We want the pressure at which H4CN2O (P-42_1m) has a minimum direct gap of 4.874 eV. A tolerance of 0.010 eV is allowed. The runs use rVV10 in the unnamed plane-wave code. Runs are possible only at 0, 2, 4 and 6 GPa.

Starting at 0 GPa gives 4.694 eV.

As the first run was made at an end of the range and fell short, there is just one direction left to explore. Trying 4 GPa gives 4.874 eV.

This is within the tolerance. The search ends after two runs.